**Dependence of the isotopically pure lattice thermal conductivity at 300 K of BeSO4 (I-4) on pressure, with a search for a set value**

Calculations with PET-MAD-S 1.6 in UPET serve to establish the pressure at which BeSO4 (I-4) attains an isotopically pure lattice thermal conductivity at 300 K of 19.44 W/(m K), within 0.30 W/(m K). The available runs are restricted to the settings 0, 1.5, 3 and 4.5 GPa.

The initial run is made at 0 GPa and gives 16.54 W/(m K).

Because the initial run was made at the extreme setting and its value was too low, the search could continue in one direction only. At 1.5 GPa the value is 19.28 W/(m K).

This meets the target: at 1.5 GPa, the result is 19.28 W/(m K).